In this part we want to find the pressure at which the change in volume per atom of NiPd4Pt3Si8 (Pm) reaches -1.8 %, within 0.2 %. To answer this we ran calculations with PET-OMAD-S in UPET. Only the settings 3, 6, 9 and 12 GPa were possible for the runs.

We started at 12 GPa and got -5.8 %.

The value from the first run, at the extreme setting, was too low. With only one direction left to go, we moved on to 6 GPa. This run gave -3.2 %.

Drawing a straight line through the last two results puts the target near 2.8 GPa, so we ran the closest available setting, 3 GPa, and got -1.7 %.

That lies within the tolerance of the target, so no more runs are needed.

The table below lists all the runs described above, in the order in which they were made.

```
pressure (GPa)  change in volume (%)
12                              -5.8
6                               -3.2
3                               -1.7
```